It is to be found which of 13 single layers that contain bromine reaches an electron affinity of 5.200 eV to within 0.090 eV. For this, rev-vdW-DF2 calculations in Quantum ESPRESSO are run on one candidate at a time.

For each candidate, the band gap has been determined in earlier calculations. These values are collected in the table below.

<table>
<tr><th>candidate</th><th>band gap (eV)</th></tr>
<tr><td>InBr</td><td>2.55</td></tr>
<tr><td>Ge2BrN</td><td>1.10</td></tr>
<tr><td>CdBr2</td><td>3.17</td></tr>
<tr><td>CdPbBr4</td><td>2.83</td></tr>
<tr><td>GaSBr</td><td>1.36</td></tr>
<tr><td>SnPbBr4</td><td>2.24</td></tr>
<tr><td>AlTlBr4</td><td>2.67</td></tr>
<tr><td>WBr2O2</td><td>0.65</td></tr>
<tr><td>Ge2PBr</td><td>1.21</td></tr>
<tr><td>La2GeBr2</td><td>0.41</td></tr>
<tr><td>GePbPBr</td><td>0.77</td></tr>
<tr><td>WMoBr4O4</td><td>0.97</td></tr>
<tr><td>PbBrF</td><td>2.98</td></tr>
</table>

In choosing candidates, use is made of earlier results for single layers that contain bromine, in which a smaller electron affinity was mostly found where the band gap was larger. A first calculation was made for CdBr2, giving 4.198 eV. The value is too low. The search moves to a smaller band gap. For SnPbBr4, with 2.24 eV, the result is 4.431 eV. Since the result was too low, GaSBr was chosen next for its smaller band gap of 1.36 eV. A value of 5.177 eV was obtained. The result matches the target, 5.200 eV, and this crystal is accepted. The search is completed after three runs.